Take TaV2MoP4 (P-6m2). Which biaxial strain in the (0001) plane gives it a density of 7.474 g/cm³, to within 0.010 g/cm³? We'll find out by running PBE in VASP. Runs are possible at -3, -2, -1 and 0 %. That's the full list.

At 0 %, the result is 7.279 g/cm³. That's our starting point. Our value is too low. Because stretching a crystal usually lowers its density, the next step is −2 %. It gives 7.468 g/cm³. That is inside the tolerance. We end the search after two runs.